**Screening crystals of four elements for a target band gap**

Among 10 crystals of four elements, we searched for one with a band gap of 3.82 eV, within 0.20 eV, calculating one candidate at a time with VASP at the HSE06 level. Structural relaxation preceded these calculations and was done with PBEsol.

Each candidate's mean atomic mass, known in advance, is listed below.

```
candidate    structure  mean atomic mass (u)
Al2Ga2Sb3As      P-4m2                 79.20
ZrSiPbO6            P2                 46.94
HfRuSn2O6       P4/mmm                 61.30
CsRbAu2Te2        Pmm2                144.59
Ba2SrTi3O9          Cm                 43.32
YScAl2O6         P-3m1                 28.38
MgCrPBr           Pmm2                 46.79
Zn2CdTe2Se        P3m1                 96.22
SiGe2SnO8           P2                 35.00
Tl2HgSiTe4       I-42m                143.48
```

Earlier results for crystals of four elements show that those with a higher mean atomic mass mostly have a smaller band gap. This guides the choice among the candidates.

We began with Tl2HgSiTe4, whose band gap comes out as 0.69 eV.

Since the result falls short of the target, we moved to a lower mean atomic mass and calculated Al2Ga2Sb3As (79.20 u), obtaining 1.15 eV.

The value lies below the target, and the next candidate, YScAl2O6, has a lower mean atomic mass of 28.38 u. It yields 5.68 eV.

On a linear estimate, the target should be met at a mean atomic mass near 49.25 u. ZrSiPbO6, with a mean atomic mass of 46.94 u, is the nearest of the remaining crystals and gives 3.83 eV.

Since this lies within the tolerance, this crystal is the one that was looked for, and four runs were needed in all.